At which biaxial strain in the (001) plane does the minimum direct gap of PbS (rock salt) reach 0.770 eV, within 0.008 eV? To answer this I ran calculations with r2SCAN in VASP 6.6.1. As it stands, we can compute results at 0, +1.2, +2.4 and +3.6 % and at no other settings.

At 0 %, the first calculation gave 0.703 eV. +2.4 % was tried next, because the first run, made at the end of the range of settings, gave a value that was too low and left candidates on one side only. It gave 0.819 eV. Drawing a straight line through the last two results, one arrives at about +1.4 %. The closest setting available is +1.2 %, and it gave 0.769 eV. With this result the target is met within the tolerance, after three runs.